Screening crystals of four elements for a target volume per atom

The aim is to find, among 12 crystals of four elements, one with a volume per atom of 22.672 Å³ within 0.400 Å³. Candidates are calculated one by one using rVV10 in the unnamed code.

Below, the candidates are listed together with their mean atomic mass, which is known beforehand.

```
candidate           mean atomic mass (u)
ReW2MoS8 (P3m1)                     75.5
TaNbTeSe3 (P3m1)                   106.4
ZrGeSnC (R3m)                       73.6
VW3Te4Se4 (P3m1)                   119.1
TiSn3Se3S5 (P3m1)                   66.8
H4SeC9N2 (C2/m)                     13.7
GaAsP2S6 (R3)                       39.9
Pd2TeSeS2 (P2_1)                    80.6
Ga2GeSb2S7 (P3m1)                   56.7
CrMo3Se4S4 (P3m1)                   65.3
AlB2AsN2 (Cm)                       25.3
Bi5AsTe3Se3 (P3m1)                 145.0
```

Earlier results for crystals of four elements show that those with a higher mean atomic mass mostly have a larger volume per atom, and this guides the choice of the next candidate.

We begin with CrMo3Se4S4, which gives 19.468 Å³.

Since the value is too low, Pd2TeSeS2 is tried next because of its higher mean atomic mass of 80.6 u. Its result is 22.681 Å³.

As this falls within the tolerance, the search ends with this crystal after two runs.